On the share of Au replaced by Ag at which Au (fcc) attains a set density

For Au (fcc), the share of Au replaced by Ag is varied until the density equals 11.902 g/cm³ within 0.400 g/cm³. All runs use PET-OMAD-S in UPET. Runs can be performed at the following settings only: 0, 25, 50, 75 and 100 %.

First, 100 % is tried, giving 10.790 g/cm³. An extreme setting was used first and produced a result below the target. Only one side of the range is left to search. 50 % gave 15.107 g/cm³. The results at 50 % and 100 % bracket the target. At 75 %, in between, 12.981 g/cm³ is obtained. The search ends without a match. Between 75 % and 100 %, which are adjacent settings, the target of 11.902 g/cm³ is crossed, but neither result is within the tolerance. Closest: 75 %, giving 12.981 g/cm³. By linear interpolation, the target would be reached at about 87 %.